Density of HfO2 (P4_2/nmc) as a function of share of Hf replaced by Zr

At what share of Hf replaced by Zr does the density of HfO2 (P4_2/nmc) come to 8.898 g/cm³, within 0.200 g/cm³? To answer this, we carried out WC calculations with SIESTA 5.4.2. Only the settings 0, 25, 50, 75 and 100 % are accessible in these calculations.

At 75 %, the first calculation yields 7.239 g/cm³. The result is too low, but with only one point the direction of change is unknown. A second run at 25 % gives 9.525 g/cm³. Fitting a straight line to the last two points gives an estimate of about 39 %. The next run is at the nearest available setting, 50 %, and gives 8.375 g/cm³. None of the settings reaches the target of 8.898 g/cm³ within the tolerance. It lies between the results for the neighbours 25 % and 50 %. Of these, 50 % is closer, giving 8.375 g/cm³, and a straight line between the two results reaches the target at about 39 %.

All of the runs described in this section are summarized below, in the sequence in which they were performed.

```
share replaced (%),density (g/cm³)
75,7.239
25,9.525
50,8.375
```